The aim is to establish the biaxial strain in the (11-20) plane for which the mean nearest-neighbour distance of Ti2CrCN2 (P-3m1) lies within 0.002 Å of 2.077 Å. To this end, runs at several settings were made with PET-OMat-S in UPET. It should be understood that results can be obtained solely at -2.25, -1.5, -0.75 and 0 %.

At 0 %, the starting point, the result is 2.108 Å. The next run uses −1.5 % and gives 2.076 Å. This setting was chosen because the value so far was too high, and stretching a crystal usually moves its atoms apart. The deviation from the target is within the tolerance, and the search ends here. Interpolated between the runs, the exact target of 2.077 Å lies at approximately −1.453 %.